This search finds the biaxial strain in the (001) plane for which the mean nearest-neighbour distance of Si2N2O (Cmc2_1) equals 1.6782 Å within 0.0004 Å. Calculations: PBE, SIESTA. The available settings are -3, -2, -1 and 0 %. No other settings can be run.

We start at 0 %. The result is 1.6868 Å. The value so far is too high. Since stretching a crystal usually moves its atoms apart, the next setting is −1 %. It gives 1.6840 Å. From the last two runs, a straight line hits the target at roughly −3.1 %. At −3 %, the closest setting, the result is 1.6782 Å. That matches 1.6782 Å within the tolerance, and the search is done.